**Tuning the volume per atom of La5Pb3 (P6_3/mcm) through the biaxial strain in the (0001) plane**

At which biaxial strain in the (0001) plane does the volume per atom of La5Pb3 (P6_3/mcm) reach 35.92 Å³, within 0.06 Å³? We answer this with a series of PBE calculations in VASP. Because the runs could be performed only at -1.2, 0, +1.2 and +2.4 %, the search for the wanted value is restricted to these settings.

The search opens with a run at 0 %, which gives 35.52 Å³. The value so far was too low. Because stretching a crystal usually gives it more volume, the next run used +2.4 %, which gave 36.29 Å³.

The straight line through the two latest points crosses the target at about +1.2 %, and the nearest available setting, +1.2 %, yields 35.94 Å³. The result falls within the tolerance, which ends the search after three runs.